### The transverse speed of sound of crystals of space group R3m and how to select by it

In this exercise we search among 13 crystals of space group R3m for one whose transverse speed of sound is 2.73 km/s within 0.09 km/s. Each candidate is calculated in turn with PBE in Quantum ESPRESSO 7.5.

The table below gives the mean atomic mass of each candidate, which is known in advance.

```
candidate  mean atomic mass (u)
GeSe                      75.80
BaTiO3                    46.64
GeS                       52.34
ScInN2                    46.95
AlInO3                    37.96
Al4SbAsP2                 45.82
KNbO3                     36.00
Al2PN                     24.74
Al2AsP                    39.96
GeTe                     100.11
Sc2AlGaN4                 30.33
ZnAlInS4                  47.92
KScPBr                    48.73
```

Earlier results for crystals of space group R3m show that mean atomic mass and transverse speed of sound mostly move in opposite directions, so that a higher mean atomic mass tends to go with a smaller value of transverse speed of sound. We use this to guide the choice among the candidates.

First we calculate AlInO3 and obtain a transverse speed of sound of 3.92 km/s.

Since the result is too high, we choose GeS, whose mean atomic mass of 52.34 u is higher. The calculation gives 2.51 km/s.

Joining the last two results by a straight line, we expect the target near a mean atomic mass of 50.10 u. The closest remaining candidate is KScPBr, at 48.73 u, which yields 2.45 km/s.

Contrary to our rule of thumb, KScPBr takes us further from the target. Clearly the mean atomic mass does not decide everything, and the search goes on. We are below the target and therefore move to a lower mean atomic mass. For Al4SbAsP2, at 45.82 u, we find 3.49 km/s.

The value lies above the target, so the next candidate should have a higher mean atomic mass. We take ZnAlInS4, with 47.92 u, and obtain 2.69 km/s.

ZnAlInS4 meets the target with 2.69 km/s, after five runs.